### Finding the biaxial strain in the (111) plane that gives CeO2 (fluorite) a desired band gap

For CeO2 (fluorite), the biaxial strain in the (111) plane is sought at which its band gap comes to 1.952 eV, within 0.007 eV, by means of PBEsol calculations performed with CP2K. Calculations are available only at -2, -1, 0, +1 and +2 %, so the answer can be given only in terms of these settings.

A first calculation at 0 % gives a value of 1.999 eV. Since the result is too high and the direction of change is not yet known, a second run is carried out at +1 %, which yields 1.951 eV. No further calculation is required, as this result already lies within the tolerance.